# Matching a target ionisation energy within a set of sheets that contain antimony

Sought: which of 10 sheets that contain antimony has an ionisation energy of 5.47 eV, within 0.03 eV. The ionisation energy is calculated with rev-vdW-DF2 in VASP, one candidate at a time.

The candidates and their mean nearest-neighbour distance, taken from earlier calculations:

| candidate | form | mean nearest-neighbour distance (Å) |
|---|---|---|
| Sb4Te3Se3 | 2 layers | 2.91 |
| LiSbO2 | 2 layers | 1.99 |
| Sb2S2O | 2 layers | 2.31 |
| Ge3Sb2O9 | 2 layers | 1.79 |
| GaBi2SbTe6 | 2 layers | 2.91 |
| GeSb2Te4 | single layer | 2.98 |
| Ge2Sb2Se5 | single layer | 2.81 |
| Bi2Sb2Te5Se | 3 layers | 3.04 |
| SbAsO4 | 2 layers | 1.77 |
| Sn2SbS2I3 | single layer | 2.76 |

Among sheets that contain antimony, a larger mean nearest-neighbour distance has mostly gone with a lower ionisation energy in earlier results. The choice is guided by this.

Sb4Te3Se3 is calculated first. Its ionisation energy comes out as 5.16 eV. The result is too low, so a crystal with a smaller mean nearest-neighbour distance is taken next: Sn2SbS2I3, with 2.76 Å. It gives 5.65 eV. Linear estimate: a mean nearest-neighbour distance of about 2.82 Å. Nearest remaining candidate: Ge2Sb2Se5, at 2.81 Å. Result: 5.47 eV. This crystal is the one sought, and the search ends.